Searching crystals of space group R3m for one with the wanted mean nearest-neighbour distance

I looked for one of 10 crystals of space group R3m with a mean nearest-neighbour distance of 2.2391 Å within 0.0300 Å, calculating the candidates one by one with LDA in CP2K.

We already have the mean atomic mass for all of them, as listed here.

| candidate | mean atomic mass (u) |
|---|---|
| GaBP2 | 35.6 |
| Sc2GeTe2S2 | 68.8 |
| SnBiSbTe4 | 137.1 |
| Zr4N3 | 58.1 |
| GaInSeS | 73.9 |
| ScInGeTe4 | 106.1 |
| Mo2TeSeS2 | 77.1 |
| SiSnC3 | 36.6 |
| Al4InSb5 | 83.2 |
| Si3GeSn2C4 | 44.2 |

Earlier results for crystals of space group R3m show that those with a higher mean atomic mass mostly have a larger mean nearest-neighbour distance, and I used that to guide the choice.

1. The search began with Sc2GeTe2S2, giving 2.5796 Å.
2. That is too high, so the next candidate had a lower mean atomic mass: Si3GeSn2C4, at 44.2 u. It gave 1.9720 Å.
3. Drawing a straight line through the two latest results gives about 55.0 u for the mean atomic mass. Zr4N3, at 58.1 u, is the nearest of the remaining crystals, and its result was 2.2399 Å.

This crystal fits the target, so no further candidates needed checking.